Search over biaxial strain in the (0001) plane for a prescribed volume per atom of MgSiO3 (R-3)

This search determines the biaxial strain in the (0001) plane that brings the volume per atom of MgSiO3 (R-3) to 8.915 Å³, within 0.020 Å³. Calculations use PBE and are performed in VASP. Runs are available only at the following settings: -3, -2, -1 and 0 %.

The first run is made at -2 % and gives 8.761 Å³.

As stretching a crystal usually gives it more volume, a value that is too low indicates on which side to continue. The next run uses 0 % and yields 9.044 Å³.

From a linear estimate the target lies at about -0.9 %. At -1 %, the nearest available setting, the value is 8.902 Å³.

This meets the target within the tolerance, which concludes the search.